Which of 14 crystals of space group P-6m2 that contain germanium has a mean nearest-neighbour distance of 2.4870 Å, within 0.0200 Å? The mean nearest-neighbour distance is calculated for one candidate at a time with PBEsol in the unnamed plane-wave code.

The table below gives the known mean atomic mass for every candidate.

| candidate | mean atomic mass (u) |
|---|---|
| Si2GeSn | 61.88 |
| Ni2Pd2SiGe | 71.82 |
| SrAlGe | 62.41 |
| Pd4SiGe | 87.73 |
| TaNbGe2 | 104.78 |
| Ta2GeSn | 138.31 |
| Pd2Ru2SiGe | 85.95 |
| Cr6GeSn | 62.91 |
| Ti4InGeC2 | 50.37 |
| BaAlGe | 78.98 |
| ZrRu6Si3Ge3 | 76.91 |
| Co2Pd2SiGe | 71.90 |
| TaRuGe | 118.22 |
| SiGeO4 | 27.45 |

The selection is guided by a trend seen in earlier results for crystals of space group P-6m2 that contain germanium: those with a higher mean atomic mass tend to have a larger mean nearest-neighbour distance.

Ni2Pd2SiGe is calculated first. Its mean nearest-neighbour distance is 2.4401 Å. The value lies below the target. Moving to a higher mean atomic mass, the next choice is ZrRu6Si3Ge3 (mean atomic mass: 76.91 u), with the result 2.4675 Å. This crystal therefore meets the requirement, and the search concludes after two runs.